**Searching crystals that contain vanadium for a target Debye temperature**

The goal is to find, among 10 crystals that contain vanadium, one with a Debye temperature of 405 K ± 20 K. Each candidate is calculated with PET-OMat-S in UPET 0.3.1. Known values of the mean atomic mass for the candidates:

<table>
<tr><th>candidate</th><th>structure</th><th>mean atomic mass (u)</th></tr>
<tr><td>LuVHg</td><td>I4mm</td><td>142</td></tr>
<tr><td>HfV3O8</td><td>C2/m</td><td>38</td></tr>
<tr><td>VMnSbAs</td><td>P3m1</td><td>76</td></tr>
<tr><td>ZrTiVSi3</td><td>Amm2</td><td>46</td></tr>
<tr><td>V2Se5</td><td>Pbam</td><td>71</td></tr>
<tr><td>HfVO4</td><td>Pmn2_1</td><td>49</td></tr>
<tr><td>VMoB2</td><td>Amm2</td><td>42</td></tr>
<tr><td>NbVSi2</td><td>R-3m</td><td>50</td></tr>
<tr><td>V5CN4</td><td>I4/m</td><td>32</td></tr>
<tr><td>V2MnCoSb2</td><td>R3m</td><td>77</td></tr>
</table>

Earlier results for crystals that contain vanadium show that those with a higher mean atomic mass mostly have a lower Debye temperature. This guides the choice of the next candidate. Starting with HfV3O8, we obtain a Debye temperature of 643 K. The result is above the target. We move to a higher mean atomic mass and try V2Se5 (71 u), which gives 263 K. From a linear estimate, the target lies at a mean atomic mass of about 59 u. Among the candidates left, NbVSi2 is closest with 50 u, giving 406 K. The search therefore ends here, with this crystal as the one sought.